Finding the share of As replaced by P at which AlAs (wurtzite) reaches a target lattice parameter a

At which share of As replaced by P does the lattice parameter a of AlAs (wurtzite) reach 3.8979 Å, within 0.0030 Å? Calculations with SevenNet-l3i5 in SevenNet answer this. Runs can only be done at 0, 12.5, 50, 87.5 and 100 %. Nothing in between is available.

A first run at 87.5 % gives a value of 3.9059 Å. With the value too high and no trend from one run, the next calculation at 50 % gives 3.9574 Å. Since the last step led away from the target, we go to the other side, to 100 %, and obtain 3.8886 Å. Neither 87.5 % nor 100 %, adjacent among the available settings, gives a result within the tolerance, although their results enclose 3.8979 Å. The closer of the two is 87.5 % with 3.9059 Å. A linear estimate places the crossing at about 93 %.

Each run described in this section is given in the table, ordered by when it was made.

| share replaced (%) | a (Å) |
|---|---|
| 87.5 | 3.9059 |
| 50 | 3.9574 |
| 100 | 3.8886 |